### Matching a wanted ionisation energy within films with (100) faces

To find which of 14 films with (100) faces reaches an ionisation energy of 3.8 eV (within 0.1 eV), I ran PBE+D3(BJ) in VASP on one candidate after another. The crystal structures come from a prior PBEsol relaxation. From earlier calculations I already had the band gap of each candidate:

\begin{tabular}{lrrr}
\hline
candidate & crystal structure & film & band gap (eV) \\
\hline
Be2Cd3TeS4(100) & I-4m2 & 7.7 Å & 0.7 \\
BaIF(100) & P4/nmm & 4.6 Å & 4.1 \\
Al4N3F3(100) & C2 & 16.2 Å & 1.7 \\
SiGe2Sn(100) & Pmn2\_1 & 10.3 Å, H-capped & 0.9 \\
LiCuS2(100) & Pnnm & 11.7 Å & 0.6 \\
NaZnP(100) & P4/nmm & 6.0 Å & 0.5 \\
MgZnGe3O8(100) & – & 10 Å, Zn at the surface & 3.1 \\
SrCdSbF(100) & P4/nmm & 8.9 Å & 0.5 \\
Rb2S3(100) & Cmc2\_1 & 14.7 Å & 1.4 \\
SiGeO4(100) & Cmmm & 12.1 Å & 2.9 \\
Al3GaInAs5(100) & Imm2 & 8.1 Å & 0.9 \\
Ga3SbAs2(100) & I-4m2 & 4.1 Å & 1.0 \\
BeO(100) & P4\_2/mnm & 11.5 Å & 5.8 \\
ZnHg2Te2Se(100) & Imm2 & 8.8 Å & 0.7 \\
\hline
\end{tabular}

Among films with (100) faces, a larger band gap has mostly gone with a higher ionisation energy in earlier results. I relied on that when picking candidates. For SiGeO4(100), my first candidate, the ionisation energy is 8.0 eV. Since the value is too high, the next choice is NaZnP(100), whose band gap is smaller at 0.5 eV. The result is 3.8 eV. So this is the crystal I was looking for.